Worked example: choosing from films that contain tantalum by work function

The task is to find, among 13 films that contain tantalum, a crystal whose work function is 4.172 eV within 0.050 eV. Each candidate is calculated in turn with PBE, using GPAW. Earlier calculations have provided the mean nearest-neighbour distance for every candidate. These are collected in the following table.

```
candidate       crystal structure                    film  mean nearest-neighbour distance (Å)
TaNbC2(100)                  C2/m                  15.9 Å                               2.1847
TaSiC2(11-20)                P3m1                   9.7 Å                               1.9219
Ta2Si(101)                 I4/mcm                   5.9 Å                               2.5768
TaAl12(001)                  Im-3                   3.8 Å                               2.7203
TaVC2(110)                 P4/mmm                   8.7 Å                               2.0798
Ta2WMo3(010)                 Amm2                   9.2 Å                               2.7299
TiTaSi4(001)                    –  9 Å, Ta at the surface                               2.5624
TiTaO4(100)                 I-4m2                   5.9 Å                               1.9180
TaV4(110)                    C2/m                   4.1 Å                               2.3383
Hf2TaNbC4(110)             P4/mmm                   9.1 Å                               2.2031
TaNbSe3(010)               P2_1/m                   3.4 Å                               2.5248
TaWSi2Ge2(100)               C2/m                   4.1 Å                               2.5681
TaVN(100)                  P4/nmm                   7.7 Å                               2.0694
```

In earlier results for films that contain tantalum, those with a larger mean nearest-neighbour distance have mostly had a larger work function, so we choose candidates with this in mind.

1. For the first candidate, Hf2TaNbC4(110), we obtain a work function of 3.467 eV.
2. To bring the value up, we move to Ta2WMo3(010), whose mean nearest-neighbour distance of 2.7299 Å is larger. Its result is 4.614 eV.
3. From a linear estimate, a mean nearest-neighbour distance of about 2.5269 Å should hit the target. Of the remaining crystals, TaNbSe3(010) is closest at 2.5248 Å, and its result is 4.619 eV.
4. This result for TaNbSe3(010) runs against the rule of thumb, showing that other things besides the mean nearest-neighbour distance matter. The search continues. To bring the value down, we move to TaV4(110), whose mean nearest-neighbour distance of 2.3383 Å is smaller. Its result is 4.175 eV.

This is the crystal we were looking for, so the search ends here.